Finding the biaxial strain in its plane that gives W2Se3S (single layer) the wanted band gap

Using PBE in CP2K 2026.2, I search for the biaxial strain in its plane at which the band gap of W2Se3S (single layer) equals 1.022 eV, within 0.090 eV. I can only run the calculation at the following settings: 0, +1.2, +2.4 and +4.8 %.

I begin at +1.2 %, which gives 1.476 eV. The value is too high. With only one run I cannot tell in which direction to move, so I try 0 % next and obtain 1.605 eV.

From the last two runs, a straight line suggests about +5.4 %. I take +4.8 %, the nearest available setting, which gives 0.768 eV. The linear estimate from the last two runs puts the target at about +3.3 %. The nearest setting I can use is +2.4 %, and there I get 1.223 eV. Between the neighbouring settings +2.4 % and +4.8 % the result passes 1.022 eV, but neither of them comes within the tolerance. Of the two, +2.4 % is closer, giving 1.223 eV. If I draw a straight line between them, it meets the target at roughly +3.5 %.